# Search over biaxial strain in the (11-20) plane for the band gap of ZnCd7S8 (P3m1)

The question was at which biaxial strain in the (11-20) plane the band gap of ZnCd7S8 (P3m1) reached 0.970 eV, within 0.007 eV. It was answered with PBEsol calculations in GPAW. Runs were available for -0.8, 0, +0.8 and +1.6 %, and only for these.

Starting at 0 %, the calculation returned 1.109 eV.
The value was above the target. With one run only the direction was unknown, so −0.8 % was tried next, giving 1.112 eV.
The direction of the last step was wrong. A run at +0.8 %, on the other side, gave 1.044 eV.
The direction was right but the target was not yet reached, so a run at +1.6 % followed, giving 0.974 eV.
This lay close enough to 0.970 eV, and the search was ended after four runs.